Among 12 antimony-doped crystals that contain silicon, we look for one with a substitution energy of 2.464 eV within 0.080 eV. The substitution energy is calculated for one candidate at a time with r2SCAN in the unnamed code.

We list the change in volume per atom of the candidates in the table below. The values are taken from earlier calculations.

```
candidate     crystal structure                                                                defect  change in volume (%)
PtIrSi2                  P2_1/m                                            Sb-doped, cell of 32 atoms                  2.14
Hf3SiO8                    Immm                                            Sb-doped, cell of 48 atoms                  2.88
SiGe                      P-6m2  Sb-doped, +0.8% biaxial strain in the (0001) plane, cell of 36 atoms                  0.62
Si4Ge                      R-3m                                            Sb-doped, cell of 40 atoms                  1.22
CdSiP2                    I-42d                                            Sb-doped, cell of 32 atoms                  3.08
FeCo2Si                 Heusler                                            Sb-doped, cell of 32 atoms                  2.98
Ag2HgSiSe2S2                 C2                                            Sb-doped, cell of 32 atoms                  0.93
CdAg2SiS4                Pmn2_1                                            Sb-doped, cell of 32 atoms                  2.81
Si5Ge6Sn                     C2                                            Sb-doped, cell of 48 atoms                  0.03
Pd2Si                     P-62m                                            Sb-doped, cell of 27 atoms                  2.66
NiSi                      P2_13                                            Sb-doped, cell of 32 atoms                  3.57
Si3Ge2                     C2/m                                            Sb-doped, cell of 40 atoms                  0.93
```

The choice of candidates is guided by earlier results for antimony-doped crystals that contain silicon. In these, the substitution energy is mostly higher when the change in volume per atom is larger.

The first candidate is Sb-doped Ag2HgSiSe2S2, with a substitution energy of 1.451 eV.

This result is too low, so the next candidate should have a larger change in volume per atom. It is Sb-doped Pd2Si, with a change in volume per atom of 2.66 %, and gives 0.675 eV.

The rule of thumb fails for Sb-doped Pd2Si, whose result moved away from the target. The change in volume per atom does not account for everything. Since the value is too low, Sb-doped NiSi is taken next for its larger change in volume per atom of 3.57 %. The result is 2.515 eV.

This value is within the tolerance. The search ends with this crystal, after three runs.